We search 10 crystals of three elements for a mean nearest-neighbour distance of 2.58 Å, with a tolerance of 0.04 Å, calculating one candidate at a time with PET-MAD-S 1.6+D3(BJ) in UPET.

We already know the mean atomic mass of all the candidates. The values are listed below.

```
candidate  structure  mean atomic mass (u)
RbHO            Cmcm                 34.16
Al2SeS          P3m1                 41.25
MgGeO3          Cmcm                 28.99
ZrHfCl8           P2                 55.33
ZrHf3O8        P-42m                 62.89
W3MoSe12          P4                 99.70
Na2TeBr6       Fm-3m                 72.56
Rb4SeS        P4/mmm                 75.48
W2TeS3          P3m1                 98.58
ZnCd3S4        P-43m                 66.36
```

To guide the choice, we rely on earlier results for crystals of three elements: where the mean atomic mass is higher, the mean nearest-neighbour distance is mostly larger as well.

We start with Al2SeS. Its mean nearest-neighbour distance is calculated to be 2.38 Å. The value lies below the target, and the next choice is therefore ZrHfCl8, with a higher mean atomic mass of 55.33 u. Its result is 2.39 Å. This is too low, so the next candidate should have a higher mean atomic mass: ZnCd3S4, with 66.36 u. It gives 2.41 Å. Since the value is too low, we try Rb4SeS, whose mean atomic mass is higher at 75.48 u. The result is 3.37 Å. From a straight line through the two most recent results, we need a mean atomic mass of about 67.97 u. Na2TeBr6, with 72.56 u, is the closest of the remaining candidates and gives 2.92 Å. After five runs, the search stops without a match. Judging by the results so far and the rule that guided the search, the crystal we want should have a mean atomic mass between 66.36 u and 72.56 u, but none of the untried candidates falls in that range. The closest result was that of ZnCd3S4, at 2.41 Å.